Question: at which pressure does the minimum direct gap of H3SeC4 (P2_1/c) come to 3.250 eV, within 0.020 eV? I answer it with HSE06+D3(BJ) calculations in the unnamed code. Only 0, 1.5, 3 and 6 GPa can be computed, so I stay with those.

Starting point 0 GPa. Result: 3.302 eV. I started at one end of the available settings and the value was too high. Every remaining setting lies on one side. With 1.5 GPa the value is 3.246 eV.

This result is within the tolerance, so no further runs are needed. Between the runs, the exact target of 3.250 eV would lie at about 1.39 GPa.